For Sc4InN5 (R-3m), find the biaxial strain in the (0001) plane that gives a strain normal to the plane of −0.7 %, to within 0.2 %. You compute each setting with PBEsol in Quantum ESPRESSO. For this task, you pick your runs from -3, -1.5, +1.5 and +3 % and from nothing else.

A first calculation at −1.5 % gives 0.8 %. So far the result is too high. We know that a crystal that is stretched in a plane usually gets thinner across it. This tells us which side to search, and the next run uses +1.5 %, which gives −0.7 %. The value is within the tolerance, and the search ends after two runs.